The task is to find the biaxial strain in the (001) plane that brings the strain normal to the plane of Sc2GaInS6 (Cm) to 1.659 %, within 0.200 %. Each run uses PBEsol in VASP. Only the settings -2, -1, +1 and +2 % are available for this search.

A first run at +1 % returns -0.811 %. So far the result is too low, and a crystal that is stretched in a plane usually gets thinner across it. The next run therefore uses -1 % and yields 0.849 %. A straight line through the last two runs reaches the target at about -2.0 %. The nearest available setting is -2 %, and it gives 1.699 %. This meets the target of 1.659 % within the tolerance, so no further run follows.